We want to find the shear strain between [100] and [001] that brings the minimum direct gap of Al2AsP (P-4m2) to 1.23 eV, give or take 0.01 eV, using PBEsol in PySCF. We took structures that had already been relaxed with PBE. Runs can be done at 0, +1.5, +3 and +4.5 %, but not at any setting in between or beyond.

A first calculation at +1.5 % yields 1.35 eV. We are above the target, and with only one run we cannot say which way to go. Trying +3 % gives 1.29 eV.

A straight line through the last two runs reaches the target at about +4.5 %. The nearest available setting is +4.5 %, which gives 1.23 eV. The run at +4.5 % gives 1.23 eV, which meets the target, so we stop after three runs.

Here is the full list of runs, kept in the order in which we made them.

```
strain (%)	minimum direct gap (eV)
1.5	1.35
3	1.29
4.5	1.23
```